**A search for a set density across crystals of three elements**

The task is to find which of 13 crystals of three elements has a density of 11.25 g/cm³, within 0.30 g/cm³. We calculate the density one candidate at a time with CHGNet 0.3.0 in the chgnet package. The mean atomic mass is known beforehand for each candidate:

```
candidate	mean atomic mass (u)
HfSiC2 (P6_3mc)	57.6
YSc2N3 (P-3m1)	36.8
TiSi2O6 (C2)	22.2
ScNi2Si2 (I4/mmm)	43.7
ZrTiS4 (P4/nbm)	44.6
Al2CoPt (P4/mmm)	77.0
NiP2O6 (P-31m)	24.1
DyPtBi (half-Heusler)	188.9
Sr3BiN (Pm-3m)	97.2
Al3Ni2Pt (Fmm2)	65.6
Si3Ge2Sn (P3m1)	58.0
YTaO4 (P-4m2)	55.6
LiMnO2 (P-1)	23.5
```

The choice draws on earlier results for crystals of three elements: where the mean atomic mass is higher, the density is mostly higher as well.

Starting with ZrTiS4, we obtain 3.78 g/cm³. The value undershoots, so we select DyPtBi, whose mean atomic mass of 188.9 u is higher. This gives 12.23 g/cm³. To bring the value down, we pick a crystal with a lower mean atomic mass, Sr3BiN at 97.2 u. It gives 5.57 g/cm³. The search ends without a match. The results so far and the search rule put the wanted crystal at a mean atomic mass between 97.2 u and 188.9 u, but no untried candidate falls in that range. The closest result belongs to DyPtBi, at 12.23 g/cm³.